**Selecting from crystals of space group I4/mcm by density**

Using SevenNet-0 in SevenNet 0.13.0, we calculate the density of one candidate after another from 12 crystals of space group I4/mcm until one comes within 0.200 g/cm³ of 8.322 g/cm³.

The candidates, with their known mean atomic mass, are listed in the following table.

<table>
<tr><th>candidate</th><th>mean atomic mass (u)</th></tr>
<tr><td>GaTlSe2</td><td>108</td></tr>
<tr><td>KGaF4</td><td>31</td></tr>
<tr><td>In2Co</td><td>96</td></tr>
<tr><td>CuAu2</td><td>152</td></tr>
<tr><td>PdSi2</td><td>54</td></tr>
<tr><td>KAuF4</td><td>52</td></tr>
<tr><td>CaSnO3</td><td>41</td></tr>
<tr><td>Na2Li</td><td>18</td></tr>
<tr><td>Nb2Ni</td><td>82</td></tr>
<tr><td>LaGaO3</td><td>51</td></tr>
<tr><td>MgTiO3</td><td>24</td></tr>
<tr><td>LaScO3</td><td>46</td></tr>
</table>

For crystals of space group I4/mcm, previous results indicate that the density is mostly higher where the mean atomic mass is higher. The search makes use of this when choosing the next crystal. For the first candidate, CaSnO3, the density comes out at 5.288 g/cm³. Since the value falls short of the target, the next candidate should have a higher mean atomic mass. This is Nb2Ni, at 82 u, which yields 8.517 g/cm³. This crystal meets the requirement, and the search is complete.